## Selecting from crystals that contain gallium by band gap

There are 11 candidates, all of them crystals that contain gallium. We want one with a band gap of 3.63 eV, accurate to 0.20 eV. The calculations use revPBE, run in Quantum ESPRESSO. Before these calculations, all structures had been relaxed with PBE.

The table below gives the known mean atomic mass of every candidate.

```
candidate          mean atomic mass (u)
Ga2O3 (R-3c)                       37.5
Sc4GaIn2N7 (Imm2)                  41.2
InGaZnO4 (R3m)                     44.8
LuAl2GaO6 (R3)                     39.5
ScAl2GaO6 (R3)                     26.5
Ga2TeS2 (I4_1md)                   66.2
Al3GaB2N6 (P3m1)                   21.4
Ga3InO6 (Cm)                       42.0
Al3GaIn2N6 (P3m1)                  38.7
GaIn5SbAs4P (Cm)                   91.4
GaIn5Sb2As3P (Cm)                  95.3
```

Among crystals that contain gallium, a higher mean atomic mass mostly goes with a smaller band gap. This is known from earlier results. It helps us choose the next candidate. The first candidate is InGaZnO4. Its band gap comes out as 1.24 eV. Too low. Next comes Al3GaB2N6, with a lower mean atomic mass of 21.4 u. It yields 3.64 eV. The result agrees with the target 3.63 eV within the tolerance. The search ends with this crystal after two runs.